The question is at which biaxial strain in the (001) plane the density of ZnO (zinc blende) reaches 5.782 g/cm³, within 0.008 g/cm³. Calculations with Tersoff in LAMMPS 22 Jul 2025 provide the answer. Only the settings -2, -1, 0, +1 and +2 % can be examined, as the runs are restricted to these values.

The value obtained at 0 %, the starting point, is 5.730 g/cm³. It is known that stretching a crystal usually lowers its density. As the result so far was too low, the search continued with -2 %, yielding 5.841 g/cm³.

According to a linear estimate from the last two runs, the target lies near -0.9 %. At -1 %, the nearest setting available, the calculation yields 5.782 g/cm³. This is close enough to the target of 5.782 g/cm³, and the search ended after three runs.